The task: find the strain along [0001] under uniaxial stress at which the transverse strain of GaBP2 (P3m1) comes to −0.12 %, within 0.03 %. The runs use PBE in VASP. The choice of settings is fixed. Calculations can be done at -2, -1, +1 and +2 %, and at no other values.

At +2 %, the first run gives −0.26 %. Here the result is too low. It is known that a crystal that is stretched in one direction usually shrinks across it. Following this, we try +1 %. It yields −0.13 %. This is within the tolerance. The search ends.